Using PBEsol in SIESTA, we look for the strain along [001] under uniaxial stress at which the volume per atom of Al4Co2CuPt (P1) comes to 12.924 Å³, with a tolerance of 0.008 Å³. The calculations are possible at -0.8, 0, +0.8 and +1.6 % and at no other setting.

We start at -0.8 % and obtain 12.825 Å³.

So far the result is too low. We know that stretching a crystal usually gives it more volume. This points to +0.8 %, which yields 12.906 Å³.

The last step goes in the right direction but not far enough, so we move on to +1.6 %. This gives 12.947 Å³.

The target of 12.924 Å³ lies between the results for +0.8 % and +1.6 %, two neighbouring settings, but neither result falls within the tolerance. The closest is +0.8 %, with 12.906 Å³. A straight line between the two results reaches the target at about +1.15 %.